Searching films that contain selenium for a target electron affinity

Which of 10 films that contain selenium has an electron affinity of 2.5 eV, within 0.1 eV? You calculate the electron affinity for one candidate at a time with r2SCAN in GPAW. The following table shows, for each candidate, the band gap that earlier calculations report.

| candidate | crystal structure | film | band gap (eV) |
|---|---|---|---|
| ZnBeCdSe3(11-20) | P3m1 | 7.9 Å | 2.4 |
| Ge2SnTe2Se(11-20) | P3m1 | 6.3 Å | 0.8 |
| Hg2TeSe(11-20) | R3m | 9.1 Å | 0.9 |
| SnPb2Te2Se(100) | Imm2 | 8.9 Å | 0.7 |
| MgZn2Se3(11-20) | P3m1 | 8.1 Å | 2.7 |
| HgSe(110) | zinc blende | 8.7 Å | 0.9 |
| Cd3Te2Se(010) | Imm2 | 13.5 Å | 1.5 |
| Mg3Se2S(11-20) | P3m1 | 6.2 Å | 3.3 |
| Cd5SeS4(100) | Imm2 | 8.3 Å | 2.0 |
| MgBeSe2(11-20) | P3m1 | 7.8 Å | 3.7 |

Among films that contain selenium, those with a larger band gap mostly have a smaller electron affinity in earlier results, and this guides our choice.

First you compute MgZn2Se3(11-20) and get 3.4 eV.

Since the value exceeds the target, MgBeSe2(11-20) comes next, with a larger band gap of 3.7 eV. It gives 2.5 eV.

That matches the target of 2.5 eV, and the search ends after two runs.